### Searching crystals that contain carbon for a given refractive index

Among 16 crystals that contain carbon, I looked for one with a refractive index of 1.986, within 0.050, calculating one at a time with PBEsol in Quantum ESPRESSO. The table below collects the band gap of the candidates from earlier calculations.

\begin{tabular}{lr}
\hline
candidate & band gap (eV) \\
\hline
KCSN (Pbcm) & 3.902 \\
NaCO2 (P2\_1/c) & 3.360 \\
BaSrC4S4N4 (C2) & 3.671 \\
SiGe3C4 (P-43m) & 1.654 \\
Mg2CdC3N6 (C2/m) & 2.828 \\
SiSnC2 (P3m1) & 0.929 \\
MgCd2C3N6 (C2/m) & 2.416 \\
PbCO3 (Pnma) & 3.250 \\
SiC (zinc blende) & 1.243 \\
Si4PbC5 (I-4) & 1.846 \\
K2PdC2 (P-3m1) & 1.332 \\
GeSiC2 (Cm) & 2.279 \\
BiCN2F (Cmcm) & 1.503 \\
ZrSi3C4 (Amm2) & 0.825 \\
CaCO3 (R-3c) & 5.036 \\
AlIn2Si3C3N3 (P31m) & 2.267 \\
\hline
\end{tabular}

The guide here was a trend from earlier results for crystals that contain carbon, in which a larger band gap mostly comes with a lower refractive index. Starting with ZrSi3C4, I got a refractive index of 3.297. Since the result was too high, I moved to a crystal with a larger band gap, KCSN (3.902 eV), and got 1.726. Going by a straight line through the last two results, a band gap of about 3.393 eV should hit the target. That made NaCO2, with 3.360 eV, the next choice, and it gave 1.536. The result for NaCO2 moved away from the target, against the rule of thumb, so the band gap is clearly not all that counts. With the result too low, GeSiC2 came next because of its smaller band gap (2.279 eV). It gave 2.760. A linear estimate from the last two results gives a band gap of about 2.963 eV. The nearest candidate still left was Mg2CdC3N6 (2.828 eV), which gave 1.970. That puts it within the tolerance, so I stopped the search with this crystal.